# Matching a required band gap within a set of crystals that contain magnesium

A band gap of 0.95 eV, with a tolerance of 0.10 eV, is to be found among 12 crystals that contain magnesium. Each candidate is calculated separately with SCAN in VASP 6.6.1. The following table lists the mean atomic mass of the candidates, which is known beforehand.

```
candidate                  mean atomic mass (u)
LiMgN (half-Heusler)                         15
Mg2TeS (P3m1)                                52
Li2Mg2Pb2O5 (P-3m1)                          51
MgPd3 (Cu3Au type)                           86
MgTaO3 (cubic perovskite)                    51
Mg2BiSb3O12 (Cmm2)                           45
Ca2MgSbN (P4/mmm)                            48
Sr2Li2Mg2O5 (P-3m1)                          29
Mg4Te2SeS (P-42m)                            58
Mg4Te3Se (P3m1)                              70
CaMgSnPBr3 (Pmmm)                            65
MgSiO3 (Cmcm)                                20
```

The choice was guided by a trend seen in earlier results for crystals that contain magnesium: a higher mean atomic mass mostly comes with a smaller band gap.

Starting with Li2Mg2Pb2O5, a value of 0.34 eV is found.

The value is too low. A candidate with a lower mean atomic mass, Ca2MgSbN at 48 u, was calculated next and yields 0.00 eV.

Contrary to the rule of thumb, Ca2MgSbN moved the result away from the target. Mean atomic mass alone does not decide the outcome, and the search goes on. As the result is below the target, Mg2BiSb3O12 was chosen next for its lower mean atomic mass (45 u). This gives 1.01 eV.

With the target of 0.95 eV matched within tolerance, the search ends at this crystal after three runs.